### Screening crystals of space group R3 for a target band gap

This entry searches 11 crystals of space group R3 for a band gap of 3.591 eV within 0.200 eV, calculating one candidate at a time by PBE in GPAW 26.7.0. The following table collects the formation energies of the candidates, taken from earlier calculations.

| candidate | formation energy (eV/atom) |
|---|---|
| Li3SI | −1.282 |
| V3CrO6 | −2.113 |
| AlB6Sb7 | 0.354 |
| Ga4Ni3Pt | −0.464 |
| Ti3V3GaGe | −0.267 |
| Ti2Ni2N3F3 | −1.324 |
| Sc3InO6 | −3.011 |
| Co3PtSi4 | −0.483 |
| Li2TiWO6 | −2.460 |
| Y3ScO6 | −3.533 |
| Ru4GeSn3 | −0.060 |

I choose candidates with the help of earlier results for crystals of space group R3: in these, the formation energy and the band gap mostly move in opposite directions, so a higher formation energy points to a smaller band gap.

The first candidate is V3CrO6, and its band gap comes out as 0.000 eV. To bring the value up I take Y3ScO6, whose formation energy of −3.533 eV/atom is lower. It yields 4.631 eV. A straight line through the last two results puts the target at a formation energy of about −3.214 eV/atom. Of the candidates left, Sc3InO6 comes nearest with −3.011 eV/atom, and it gives 3.850 eV. A linear estimate from the last two results places the target near a formation energy of −2.838 eV/atom. The closest remaining candidate is Li2TiWO6 (−2.460 eV/atom). It gives 3.628 eV. With this result the crystal matches the target, and I stop.